# Search for a given effective hole mass in crystals of four elements

Target: an effective hole mass of 0.469 mₑ, within 0.090 mₑ, among 12 crystals of four elements. Candidates are computed in turn with r2SCAN in VASP 6.6.1. All crystal structures had been relaxed with another method, PBEsol, before these runs. From earlier calculations, the candidates have the following minimum direct gaps:

\begin{tabular}{lr}
\hline
candidate & minimum direct gap (eV) \\
\hline
SrHf2PbSe6 (Amm2) & 0.83 \\
Zn2Ga2CdO6 (R3m) & 0.70 \\
SiGe2SnO8 (P3m1) & 3.47 \\
SnPbBi2O6 (R32) & 1.09 \\
Li4ScNbN4 (P2/m) & 1.22 \\
AlInSbP (P-4m2) & 0.55 \\
Ba2SrTi3O9 (P4mm) & 2.60 \\
Al2Ga5InN8 (I-4m2) & 2.19 \\
Zn3AlGaO6 (R3m) & 1.86 \\
LaSc2BiO6 (P-3m1) & 2.58 \\
Cs2Pb2I3Cl3 (P-4m2) & 1.88 \\
LuNbSi2O8 (I-4m2) & 3.41 \\
\hline
\end{tabular}

For crystals of four elements, earlier results suggest that the effective hole mass is mostly larger where the minimum direct gap is larger, so the choice follows the minimum direct gap.

1. LuNbSi2O8 comes first. Its effective hole mass is 2.352 mₑ.
2. To come down, the next choice is Li4ScNbN4, whose minimum direct gap of 1.22 eV is smaller. It gives 0.484 mₑ.

This crystal is the one the search was looking for.